Finding the biaxial strain in the (001) plane that gives NaAg3I4 (P-43m) the wanted strain normal to the plane

The target is a strain normal to the plane of -1.2 % for NaAg3I4 (P-43m), within 0.2 %, and the setting to be found is the biaxial strain in the (001) plane. All runs use PBEsol in GPAW 26.7.0. Only the settings -1.5, -0.75, +0.75 and +1.5 % can be used for the calculations.

A first run at +1.5 % gives -2.5 %.
With the result too low, the choice of the next setting follows from the fact that a crystal that is stretched in a plane usually gets thinner across it. Running +0.75 % gives -1.2 %.
That result is close enough to -1.2 %, and the search stops.